We want the Young's modulus of C (diamond) to come to 1149.0 GPa, within 4.0 GPa, and ask which strain along [001] under uniaxial stress achieves this. The answer comes from PBEsol calculations in Quantum ESPRESSO. We can carry out runs at -3, -2, -1 and 0 % and at no other settings.

Our first calculation is made at -1 %. It gives 1157.9 GPa. We are above the target, and one run cannot show the way. A second run, at 0 %, gives 1138.2 GPa. No available setting meets the tolerance. The neighbours -1 % and 0 % bracket 1149.0 GPa, yet both miss it by too much. The best we can offer is -1 %, which gives 1157.9 GPa. Interpolating linearly between them puts the target at roughly -0.5 %.